# Tuning GaN (wurtzite) to a wanted phonon-limited electron mobility at 300 K along the stress by varying the strain along [11-20] under uniaxial stress

To find the strain along [11-20] under uniaxial stress that brings the phonon-limited electron mobility at 300 K along the stress of GaN (wurtzite) to 1763.91 cm²/(V s) (within 5.00 cm²/(V s)), I ran a series of r2SCAN calculations with VASP. For the mobility, the bands were fitted to HSE06 in VASP, and the electron–phonon couplings come from a GGA in Quantum ESPRESSO. The choice is limited to -1.2, 0, +1.2 and +2.4 %, so any answer has to be one of those.

A first calculation at 0 % comes out at 1814.77 cm²/(V s). Too high, but a single run doesn't show the trend. A second run at +1.2 % gives 1819.32 cm²/(V s).

Since the value got further from the target, the next run goes the opposite way, to -1.2 %. It gives 1762.70 cm²/(V s). The result is within the tolerance around the target, which ends the search after three runs. An interpolation between the runs puts exactly 1763.91 cm²/(V s) near -1.17 %.